The question here concerns Sr2TiPbO6 (I4/m): for what share of Sr replaced by Ca is its density equal to 5.4 g/cm³, within 0.1 g/cm³? I address it with MACE-MPA-0, as implemented in MACE. Calculations are available only at the following settings: 0, 25, 50, 75 and 100 %.

I started the search at 75 %, where the value comes out as 5.7 g/cm³.

That is too high, but from one point alone I cannot tell which direction lowers it. I therefore tried 25 % and obtained 6.2 g/cm³.

The direction was wrong. On the other side, at 100 %, I find 5.5 g/cm³.

This lies within the tolerance of the target, so I end the search here, after three runs.